It was to be found at which biaxial strain in the (110) plane the minimum optical phonon frequency of AlP (zinc blende) comes to 444.1 cm⁻¹, within 1.0 cm⁻¹. For this, calculations were run with PBEsol in GPAW 26.7.0. Runs can only be carried out at the following settings: -1.6, -0.8, +0.8 and +1.6 %.

The search was started at +1.6 %, where 419.0 cm⁻¹ was obtained. Since the first run already used an extreme setting and its value came out too low, the search could only continue in one direction. The next run was made at -0.8 %, which gave 439.4 cm⁻¹. A straight line through the last two results gives about -1.35 % for the target. The nearest available setting is -1.6 %, which gave 443.8 cm⁻¹. With this result the target of 444.1 cm⁻¹ is reached within the tolerance, and the search was ended after three runs.